We want to find the strain along [0001] under uniaxial stress at which Li2TaNbO6 (R3) has a density of 5.73 g/cm³, give or take 0.01 g/cm³. The runs use MACE-MPA-0 in MACE 0.3.16. Keep in mind that calculations can be run only at 0, +1.2, +2.4 and +3.6 %, so the answer has to be one of these settings.

The search begins at 0 %, with a result of 5.81 g/cm³.

The result so far is too high, and stretching a crystal usually lowers its density. On that basis the search continues with +2.4 %, which returns 5.73 g/cm³.

That is close enough to the target of 5.73 g/cm³, and the search stops after two runs.